## A wanted elastic constant C12 among crystals of three elements

Among 13 crystals of three elements, the one with an elastic constant C12 of 180.23 GPa, within 6.00 GPa, is sought. The elastic constant C12 is calculated for one candidate at a time, with PET-OMat-S+D3(BJ) in UPET 0.3.1.

Values of mean nearest-neighbour distance from earlier calculations are available for all candidates. They are shown here.

```
candidate         mean nearest-neighbour distance (Å)
Mg2PI (R-3m)                                   2.7140
YScN2 (R3m)                                    2.1378
Au3SbS3 (R3c)                                  2.3634
Zn3TeS2 (P3m1)                                 2.3744
Zn4Te3Se (P-43m)                               2.5436
Hg3Te2Se (P3m1)                                2.7560
B2PN (P-6m2)                                   1.6855
YInN2 (P-4m2)                                  2.2133
GeSnAs2 (R3m)                                  2.6018
Lu2SeS2 (P-3m1)                                2.5472
Bi2Te2O (P4/nmm)                               2.7287
In2TeS (P3m1)                                  2.7018
Hf2CN4 (P-3m1)                                 1.7156
```

Among crystals of three elements, a larger mean nearest-neighbour distance has mostly been found together with a lower elastic constant C12. The choice of candidates is guided by this.

1. The first choice is YScN2, with a result of 99.61 GPa.
2. Too low a value is found. Next comes Hf2CN4, whose mean nearest-neighbour distance is smaller, at 1.7156 Å. The result is 176.53 GPa.

This is the crystal that was looked for, and the search ends.